Our goal is a mean nearest-neighbour distance of 2.045 Å, within 0.030 Å, among 12 crystals that contain tungsten. We compute the mean nearest-neighbour distance of one candidate after another with PET-OMAD-S in UPET. The mean atomic mass is known for all candidates. The table collects it.

```
candidate,mean atomic mass (u)
LaAgW2O8 (C2/m),61.9
TaW6Mo (R-3m),172.5
VWN2 (Imm2),65.7
TaW2Si3Ge3 (Cm),94.5
W2MoSi5Ge (Fmm2),75.2
CsRbW4S12 (F-43m),74.4
Al3Ga3WO12 (R3),35.0
WSnTe4 (Imma),135.5
ZrTi2W3N6 (P3m1),68.5
WMoSe6 (Cmmm),94.2
NbWMo2 (P2/m),117.2
Ta2WC3 (C2/m),97.0
```

For crystals that contain tungsten, earlier results link a higher mean atomic mass to a larger mean nearest-neighbour distance in most cases. We let this steer the search.

The first candidate is NbWMo2. It gives 2.732 Å. The value is too high. Next comes LaAgW2O8, whose mean atomic mass of 61.9 u is lower, and it gives 1.919 Å. Linear estimate: a mean atomic mass of about 70.5 u. Among the remaining crystals, ZrTi2W3N6 (68.5 u) comes nearest, and its result is 2.157 Å. Too high. A lower mean atomic mass should help, so we try VWN2 (65.7 u) and get 2.114 Å. After four runs, we stop the search. The rule and the results point to a mean atomic mass between 61.9 u and 65.7 u, and no candidate we have not yet tried lies in that window. VWN2 comes closest, with 2.114 Å.